For Si3GeO8 (C2/m) I look for the biaxial strain in the (001) plane that brings the band gap to 4.857 eV within 0.030 eV. The runs are r2SCAN calculations done in VASP 6.6.1. The structures used here had been relaxed beforehand with PBEsol, not with the method of the calculations themselves. Calculations can be done at -2.4, -1.6, -0.8 and 0 % and at no other settings.

Beginning with 0 %, I get 4.694 eV. The first run used a setting at one end of the available range, and its result was too low. Only the settings on one side of it are left, so I run −1.6 % next. It gives 5.045 eV. A linear estimate from the last two runs puts the target near −0.74 %. I run at −0.8 %, the closest available setting, and get 4.862 eV. The result falls inside the tolerance, and I stop the search at this point.